Tuning the mean nearest-neighbour distance of Si5SnPbC5 (P3m1) by biaxial strain in the (0001) plane

The question here concerns Si5SnPbC5 (P3m1): for what biaxial strain in the (0001) plane is its mean nearest-neighbour distance equal to 2.0065 Å, within 0.0010 Å? I address it with rev-vdW-DF2, as implemented in VASP 6.6.1. The available data are limited to the settings -0.8, 0, +0.8 and +1.6 %.

The run at +0.8 %, with which I began, gives 2.0137 Å.
It is known that stretching a crystal usually moves its atoms apart. With the current value too high, this points me towards -0.8 %, where the result is 1.9968 Å.
The straight line through the previous two results meets the target near +0.12 %. I chose 0 % as the closest setting and obtained 2.0068 Å.
That is close enough to 2.0065 Å, and the search is complete.